The aim is to find the thickness of a film with (110) faces at which AlWAs (I4mm) has a mean nearest-neighbour distance of 2.5903 Å, to within 0.0006 Å. The runs use PBEsol in GPAW. Calculations can be done at 4.6, 7, 9.3 and 11.6 Å and at no other setting.

Run one is at 4.6 Å and yields 2.5508 Å.

Too low on the first run, at the edge of the range. Only one direction is left to search. With 7 Å, the result is 2.5899 Å. This meets the target, and we stop.